This search looks for the biaxial strain in the (001) plane that brings the band gap of HfTi3O8 (Pm) to 3.13 eV within 0.02 eV, using VASP 6.6.1 with PBEsol. The set of settings that can be run is fixed to -2, -1, 0, +1 and +2 %.

Our first setting is 0 %, which gives 2.92 eV. This is too low. To find out which way the value moves, we make a second run at +2 % and get 2.67 eV. Drawing a straight line through the last two points puts the target near -1.7 %. We run at -2 %, the closest setting we can use, and get 3.13 eV. That is close enough to 3.13 eV, and the search ends after three runs.